Using PBEsol in VASP 6.6.1, we searched for the share of Co replaced by Ir giving a density of states near the Fermi level of 1.20 states/eV per atom for Co2W (cubic Laves), to within 0.02 states/eV per atom. Only the settings 0, 25, 50, 75 and 100 % were accessible to the calculations.

The first run, at 100 %, gave 1.14 states/eV per atom.

With the first run at one end of the range and its value too low, the remaining settings all lay on one side. We ran 50 % next and obtained 1.26 states/eV per atom.

A straight line through the last two runs reached the target at about 75 %. The nearest available setting was 75 %, which gave 1.20 states/eV per atom.

This met the target of 1.20 states/eV per atom within the tolerance after three runs in total.